Which of 14 crystals that contain tantalum reaches a Young's modulus of 98 GPa, within 20 GPa? We answer this with PET-OMat-S in UPET, calculating one candidate at a time. Earlier calculations give the formation energy of each candidate, listed below.

| candidate | formation energy (eV/atom) |
|---|---|
| TaNbP2 (C2) | −0.95 |
| Ta2In3 (P4/m) | 0.26 |
| Ta3CrCN3 (Pm) | −0.85 |
| GdTaP2Cl2 (R-3m) | −0.68 |
| Hf2TiTaN4 (Cmmm) | −1.58 |
| Ta3Cu (Cu3Au type) | 0.13 |
| HfTiTa2Si4 (Pmmm) | −0.35 |
| ZrTaNb2N4 (P4mm) | −1.17 |
| Ta2Nb3CN4 (I4/mmm) | −0.88 |
| ZrTaCN (P4/mmm) | −1.17 |
| TaMoSi3Ge (Amm2) | −0.34 |
| TaW (Cmmm) | −0.06 |
| TaNb2CN2 (P3m1) | −0.89 |
| TaNbSe8 (P422) | −0.53 |

Earlier results for crystals that contain tantalum show that those with a higher formation energy mostly have a lower Young's modulus. This guides the choice among the candidates.

TaW comes first and gives a Young's modulus of 194 GPa. The result exceeds the target. We pick Ta2In3, with a higher formation energy of 0.26 eV/atom, and obtain 94 GPa. This crystal meets the target, and the search ends.